Lattice parameter c of Fe2Ni5Ir (I4/mmm) as a function of pressure

Calculations with PBE in Quantum ESPRESSO 7.5 are used to identify the pressure that brings the lattice parameter c of Fe2Ni5Ir (I4/mmm) to 7.183 Å, within 0.008 Å. Only the settings 0, 4, 8 and 16 GPa are accessible to calculation.

At 0 GPa, the first run produces a value of 7.275 Å. The result so far is too high. The relation that pressure usually shortens the lattice parameters determines the side on which the search continues, and the calculation at 8 GPa yields 7.188 Å. The value falls within the accepted tolerance, which brings the search to an end after two runs.